Here the biaxial strain in the (001) plane serves as the setting to be tuned. The goal is a mean nearest-neighbour distance of 2.7823 Å for ScTaMo2 (P2/m), within 0.0030 Å, as calculated with PBE in VASP 6.6.1. Runs could be carried out at -2, -1, 0, +1 and +2 % and at no other setting.

The initial setting is 0 %. It gives 2.7675 Å.

It is known that stretching a crystal usually moves its atoms apart. With the current value too low, this fixes the side on which the next setting lies. The run at +1 % gave 2.7821 Å.

The target was 2.7823 Å, and this result lies within the tolerance. The search therefore ends.